The goal is to find the share of Na replaced by Hg that brings the density of Na3SI (Pm-3m) to 6.16 g/cm³, with a tolerance of 0.30 g/cm³. Each run is a PBE calculation in the unnamed code. The available runs cover 0, 33.3, 66.7 and 100 %, and no other settings.

The first run, at 100 %, gives 8.05 g/cm³.

With 33.3 %, the next run gives 4.29 g/cm³. This is the only direction left, because the first run used the last setting at one end of the range and its value was too high.

A straight line through the last two runs reaches the target at about 66 %. The nearest available setting is 66.7 %, which gives 6.10 g/cm³.

With 6.10 g/cm³ at 66.7 %, the target of 6.16 g/cm³ is met after three runs.